Take AlGa5P6 (Cm). Which biaxial strain in the (001) plane gives it a band gap of 1.88 eV, to within 0.03 eV? We'll find out by running r2SCAN in GPAW 26.7.0. We didn't relax the structures in this step. They'd been relaxed with PBEsol before. Runs are possible at 0, +1.5, +3 and +4.5 %. That's the full list.

The first run is at +1.5 %, and it gives 1.61 eV. The value is too low. To see which way it moves, we need a second run. At +3 % it's 1.39 eV.

The straight line through the last two results reaches the target near -0.3 %. So next is 0 %, the closest we have. That gives 1.86 eV. Close enough to 1.88 eV. We can stop.

Here are all the runs, in the order we made them.

| strain (%) | band gap (eV) |
|---|---|
| 1.5 | 1.61 |
| 3 | 1.39 |
| 0 | 1.86 |